Take HgCdSe2 (R3m). Which biaxial strain in the (0001) plane gives it a density of 6.93 g/cm³, to within 0.01 g/cm³? We'll find out by running PBE+D3(BJ) in VASP 6.6.1. The choices are -3, -2, -1 and 0 %. Those are the only settings we can run.

First run: 0 %. Result: 6.72 g/cm³.

So far the value is too low. We know that stretching a crystal usually lowers its density. So the next setting is -2 %. It gives 6.86 g/cm³.

Draw a straight line through the last two runs. It hits the target at about -3.0 %. The nearest setting we can use is -3 %. There we get 6.94 g/cm³.

That is inside the tolerance. We end the search after three runs.